Among 10 crystals that contain tellurium, we search for a density of 3.6 g/cm³, with a tolerance of 0.2 g/cm³. The density is calculated for one candidate after another, with PET-OMat-S+D3(BJ) in UPET 0.3.1.

The table below gives the known mean atomic mass of every candidate.

| candidate | structure | mean atomic mass (u) |
|---|---|---|
| SiTeS | Ima2 | 62.6 |
| NaInTe2 | I4/mcm | 98.3 |
| Hg2TeSe | P3m1 | 151.9 |
| Cu2HgSiTe4 | Ama2 | 108.3 |
| Bi4Te5Se | P2/m | 155.3 |
| MgTe | P6_422 | 76.0 |
| W2Te3Se | P-3m1 | 138.2 |
| ZnHgTeSe | P3m1 | 118.1 |
| W4TeSe7 | Cm | 118.0 |
| CdCu2SiTe4 | I-4 | 97.2 |

Among crystals that contain tellurium, a higher mean atomic mass mostly goes with a higher density. This is known from earlier results. It guided my choice.

Our first candidate is NaInTe2, with a calculated density of 5.5 g/cm³.

Since the result is too high, we look for a lower mean atomic mass. MgTe has 76.0 u. Its result is 4.4 g/cm³.

The result is above the target. The next candidate should have a lower mean atomic mass. We choose SiTeS, at 62.6 u. It gives 3.6 g/cm³.

This result is within the tolerance, so the search is over. This is the crystal we wanted.